Which of the crystals that contain oxygen has the Fermi velocity I want?

The aim is a crystal with a Fermi velocity of 3.1 ×10⁵ m/s, within 0.2 ×10⁵ m/s, chosen from 10 crystals that contain oxygen. Candidates are calculated one by one with r2SCAN in GPAW.

The following table gives the mean atomic mass of the candidates, which is known beforehand.

```
candidate  structure  mean atomic mass (u)
RbO        rock salt                  50.7
CaCrO2        P4/mmm                  31.0
Pt2SeO        P4/mmm                 121.3
VO2F          P4/mmm                  25.5
PdO         wurtzite                  61.2
PtO2        fluorite                  75.7
In2TeO          R-3m                  93.3
AuO2        fluorite                  76.3
NaTiO2          R-3m                  25.7
NaNiO2          R-3m                  28.4
```

Within crystals that contain oxygen, earlier results point to a trend: the mean atomic mass and the Fermi velocity mostly increase together. I choose the next candidate with this in mind.

The first candidate is In2TeO. It gives 5.3 ×10⁵ m/s. The result is too high. The next candidate should have a lower mean atomic mass, so I take RbO, with 50.7 u, and obtain 1.3 ×10⁵ m/s. From a linear estimate based on the last two results, the target should lie near a mean atomic mass of 69.9 u. The closest remaining candidate is PtO2 (75.7 u). It gives 5.0 ×10⁵ m/s. A linear estimate from the last two runs gives a mean atomic mass of about 62.9 u. The closest candidate still available is PdO, at 61.2 u, and it comes out at 3.2 ×10⁵ m/s. This is close enough to the target of 3.1 ×10⁵ m/s, so I stop here with this crystal after four runs.